### Finding the biaxial strain in the (0001) plane at which Ga8As7P (P3m1) reaches a target minimum direct gap

Using PBEsol in the unnamed plane-wave code, I look for the biaxial strain in the (0001) plane at which Ga8As7P (P3m1) reaches a minimum direct gap of 0.620 eV, within 0.002 eV. Runs are available at -2.4, -1.6, -0.8 and 0 % and at no other settings.

At 0 %, the result is 0.533 eV. My first run used the setting at one end of the range, and its result came out too low. That leaves only settings on one side, so I ran -0.8 % next, which gives 0.589 eV. From a straight line through the last two points, the target lies at roughly -1.24 %. I use -1.6 % and get 0.619 eV. The value is close enough to 0.620 eV, so I end the search after three runs.

Below are the runs described above, listed from first to last.

```
strain (%)  minimum direct gap (eV)
0                             0.533
-0.8                          0.589
-1.6                          0.619
```